The question now is at which biaxial strain in the plane normal to [111] the volume per atom of SnTe (rock salt) reaches 32.62 Å³, to within 0.04 Å³. I answer it with r2SCAN calculations in the unnamed code. Keep in mind that the only settings I am able to compute are -3.24, 0, +0.63 and +0.92 %.

I begin at 0 %, which gives 32.33 Å³. Since the value is too low and stretching a crystal usually gives it more volume, I shift to +0.92 %. The result there is 32.64 Å³. With 32.64 Å³ at +0.92 %, I have reached 32.62 Å³ within the tolerance, after two runs in total. An interpolation between the runs puts the exact value of 32.62 Å³ at about +0.861 %.